## Tuning the mean nearest-neighbour distance of GaIn3Se3S (P3m1) by biaxial strain in the (0001) plane

This search looks for the biaxial strain in the (0001) plane that brings the mean nearest-neighbour distance of GaIn3Se3S (P3m1) to 2.574 Å. A deviation of up to 0.001 Å is accepted. All runs use PBE+D3(BJ) in GPAW 26.7.0. Calculations could be carried out at -2.4, -1.6, -0.8 and 0 % and at no other settings.

Run one is at 0 %, with a result of 2.581 Å. The value obtained so far is too high. Since stretching a crystal usually moves its atoms apart, the search moves to -0.8 %. This run gives 2.574 Å. The tolerance is met, and the search stops after two runs.